**Finding the strain along [001] under uniaxial stress that gives GaInN2 (P-4m2) the wanted volume per atom**

For GaInN2 (P-4m2), we search for the strain along [001] under uniaxial stress that gives a volume per atom of 13.211 Å³, with a tolerance of 0.007 Å³. The calculations use PBEsol in Quantum ESPRESSO. Calculations are limited to this set: -2.4, -1.2, 0, +1.2 and +2.4 %.

The first run, at 0 %, gives 13.278 Å³.

The result so far is too high. Since stretching a crystal usually gives it more volume, the next run uses -2.4 %, which gives 13.213 Å³. This is within the tolerance of the target, so the search stops here.